Identifying, among chlorine vacancies in crystals that contain chlorine, a crystal with the required defect formation energy

Which of 11 chlorine vacancies in crystals that contain chlorine attains a defect formation energy of 2.4 eV, within a tolerance of 0.1 eV? Candidates are calculated in turn, at the SevenNet-l3i5 level in SevenNet.

Earlier calculations give the maximum shift of a host atom of each candidate, as listed in the table below.

```
candidate    crystal structure                                                                 defect  max. shift of a host atom (Å)
Cs2Tl2Cl3F3                R3m                                           Cl vacancy, cell of 29 atoms                            0.9
CsMgCl3               P6_3/mmc                                           Cl vacancy, cell of 29 atoms                            0.3
LiCl                      Immm  Cl vacancy, +1.6% biaxial strain in the (110) plane, cell of 31 atoms                            0.2
YH2Cl                   P6/mmm                                           Cl vacancy, cell of 31 atoms                            0.1
TlCl                 rock salt                                           Cl vacancy, cell of 31 atoms                            0.1
Li6BrCl5                  P2/m                             Cl vacancy (site 2 of 3), cell of 23 atoms                            0.2
BaClF                   P4/nmm                                           Cl vacancy, cell of 23 atoms                            0.1
Na6BrCl5                  C2/m                             Cl vacancy (site 1 of 3), cell of 35 atoms                            0.2
AlCl3                     R-3c                                           Cl vacancy, cell of 31 atoms                            0.3
LaTeCl                    Pnma                                           Cl vacancy, cell of 23 atoms                            0.3
Na3I2Cl                  P-3m1                                           Cl vacancy, cell of 23 atoms                            0.2
```

The choice is guided by earlier results for chlorine vacancies in crystals that contain chlorine, in which the defect formation energy is mostly lower where the maximum shift of a host atom is larger.

Starting with the Cl vacancy in Cs2Tl2Cl3F3, one obtains a defect formation energy of 1.1 eV. The next candidate, the Cl vacancy in CsMgCl3, has a smaller maximum shift of a host atom, namely 0.3 Å, since the last result was too low. Its value is 2.5 eV. The target of 2.4 eV is matched to within the tolerance, and the search among the crystals stops here.